Which of these 10 crystals of space group Fmm2 has an effective hole mass of 0.32 mₑ, within 0.05 mₑ? We find out by running r2SCAN in GPAW on one candidate at a time. Here is the band gap for each candidate, taken from earlier calculations.

| candidate | band gap (eV) |
|---|---|
| In2CdSnAs2P2 | 0.46 |
| Rb2Pt3Se2S2 | 1.43 |
| Cs2TeI3Cl3 | 1.89 |
| Al2GaInSb2As2 | 0.61 |
| Y3GeN3O2 | 2.71 |
| Cs2SiCl3F3 | 5.33 |
| Cs2Tl2Br3Cl3 | 0.86 |
| Si9Ge2Sn | 0.35 |
| Si9GeSn2 | 0.37 |
| Ga4GeSb2Te | 0.44 |

If we look at earlier results for crystals of space group Fmm2, a larger band gap mostly comes with a larger effective hole mass. We choose the next candidate with that in mind. First up is Al2GaInSb2As2. It comes out at 0.14 mₑ. That is too low, so we pick a crystal with a larger band gap: Rb2Pt3Se2S2, at 1.43 eV, which gives 0.92 mₑ. We take a linear estimate through the last two results: a band gap of about 0.80 eV. The best match left is Cs2Tl2Br3Cl3, at 0.86 eV, which gives 0.53 mₑ. So here is where the search ends. The results so far and the rule we follow put the band gap we want between 0.61 eV and 0.86 eV, but none of the untried candidates falls in that window. The closest we get is Al2GaInSb2As2's, at 0.14 mₑ.